Sr2TiPbO6 (Amm2): adjusting pressure to reach a set volume per atom

To find the pressure at which the volume per atom of Sr2TiPbO6 (Amm2) comes to 13.36 Å³ within 0.07 Å³, we ran MACE-MPA-0 calculations in MACE. Only the settings 0, 3, 6, 9 and 12 GPa were available for the runs.

The first run, at 0 GPa, gave 14.48 Å³. Because pressure lowers the volume per atom and the last result was too high, the next setting followed directly: 6 GPa. Its run gave 13.61 Å³. Drawing a straight line through the last two results put the target near 7.7 GPa. The closest setting we could use was 9 GPa. It gave 13.31 Å³. This was within the tolerance, so the search ended after three runs.